## Picking a crystal by its longitudinal speed of sound from crystals that contain zirconium

One of 14 crystals that contain zirconium is wanted whose longitudinal speed of sound is 7.004 km/s within 0.100 km/s. The longitudinal speed of sound comes from MACE-MPA-0 runs in MACE, one crystal per run. The candidates and their mean nearest-neighbour distances, as obtained in earlier calculations:

```
candidate            mean nearest-neighbour distance (Å)
Zr2SiPb (Pmn2_1)                                  2.7510
ZrNbSiGe (Pmmm)                                   2.6818
ZrHf2TiN4 (Cm)                                    2.2176
BaZrSi2 (Amm2)                                    2.7563
Zr3Mn3Sn2 (P-6m2)                                 2.9053
ZrHfSi2 (Pm)                                      2.5778
Zr6AlGaCo (P-6)                                   2.7634
Zr2Ta2PC2N (P4/mmm)                               2.2540
ZrInNi2 (P6_3/mmc)                                2.6025
Zr2Hf2SeS7 (Cm)                                   2.5644
Zr5Hf3N8 (P-6m2)                                  2.2828
ZrWSi2 (Pmc2_1)                                   2.5068
ZrHf2NbO8 (P2)                                    2.0701
ZrHfTiN3 (P3m1)                                   2.2210
```

Among crystals that contain zirconium, a larger mean nearest-neighbour distance has mostly gone with a lower longitudinal speed of sound in earlier results, and the search uses this. First run: Zr6AlGaCo, giving 5.092 km/s. The value falls short of the target, so the next candidate has a smaller mean nearest-neighbour distance. Zr5Hf3N8, at 2.2828 Å, gives 6.801 km/s. A straight line through the last two results gives a target mean nearest-neighbour distance of about 2.2257 Å. ZrHfTiN3, at 2.2210 Å, is the closest one left and yields 7.045 km/s. This is the crystal that was looked for. Total: three runs.